## Tuning the lattice parameter b of Ba2Hf2SO5 (Pmmm) by pressure

The aim is to find the pressure that brings the lattice parameter b of Ba2Hf2SO5 (Pmmm) to 4.73 Å, within 0.01 Å. Each run is a PBE calculation in VASP. For reference, the available settings are 0, 3, 6, 9 and 12 GPa, and no others.

A first run is made at 0 GPa. The result is 4.78 Å. A value that is too high calls for a change of setting, and pressure usually shortens the lattice parameters. The next choice is 6 GPa, with a result of 4.68 Å.

A linear estimate based on the two most recent runs points to about 3.0 GPa. Running at the nearest setting, 3 GPa, gives 4.73 Å. The result meets the target within the tolerance, which ends the search after three runs.